# Which biaxial strain in the (001) plane gives SrWO4 (I4_1/a) the density I want

To find the biaxial strain in the (001) plane at which the density of SrWO4 (I4_1/a) comes to 6.51 g/cm³, give or take 0.02 g/cm³, I did a series of PBEsol runs in VASP. The only settings available for runs are -4.5, -3, -1.5 and 0 %.

First run: 0 %, result 6.41 g/cm³. The result so far is too low. Since stretching a crystal usually lowers its density, I moved to -1.5 %, which gives 6.52 g/cm³. That is within the tolerance, so the search ends here. An interpolation between the runs puts exactly 6.51 g/cm³ at about -1.36 %.